For ZrC (rock salt), we ask which share of Zr replaced by Ta gives a bulk modulus of 349 GPa, with a tolerance of 5 GPa, and answer it with PBEsol runs in VASP. Runs can be performed at 0, 25, 50, 75 and 100 %, but not at any intermediate setting.

We start at 75 %, which gives 318 GPa. This is too low, and one run does not show which way to go, so we try 25 %, which gives 263 GPa. Wrong direction. A run at 100 %, on the opposite side, gives 346 GPa. This is within the tolerance, so the search ends here after three runs.

The table below lists all runs described above, in the order in which they were made.

```
share replaced (%),bulk modulus (GPa)
75,318
25,263
100,346
```